For Al3AgAs2Te2 (P-4m2), the aim is a volume per atom of 25.1 Å³, within 0.1 Å³, and the share of As replaced by P needed for it is sought through calculations with PBEsol in the unnamed code. Runs could be performed at 0, 25, 50, 75 and 100 % and at no other settings.

The search begins at 50 %, which gives 25.5 Å³. With the result too high and no direction yet known, a second run is made at 25 %, giving 25.8 Å³. Drawing a straight line through the last two results puts the target near 83 %, so the next run is at 75 %, the closest setting available. It gives 25.1 Å³. Since this is within the tolerance of the target value, the search was complete after three runs.